The aim is a lattice parameter a of 2.9235 Å for Ni2SiGe (Pmm2), with a tolerance of 0.0004 Å. The required share of Ni replaced by Ir is located by a series of SevenNet-0 calculations in SevenNet. The settings considered here are restricted to 25, 50, 75 and 100 %.

Starting at 50 %, the calculation gives 2.9242 Å. As the value lies above the target and one run alone does not indicate the trend, 75 % is tried next, giving 2.9233 Å. This lies within the tolerance, and the search was concluded after two runs.